At which strain along [0001] under uniaxial stress does the mean nearest-neighbour distance of GaIn5P6 (P3m1) reach 2.542 Å, within 0.001 Å? Calculations with GFN1-xTB in tblite 0.8.0 answer this. Calculations can be run at -1.5, -0.75, 0, +0.75 and +1.5 % and at no other settings.

The first run, at 0 %, gives 2.538 Å. The current value is too low. Since stretching a crystal usually moves its atoms apart, the next run uses +0.75 %, which gives 2.542 Å. This meets the target 2.542 Å within the tolerance. The search ends here, after two runs.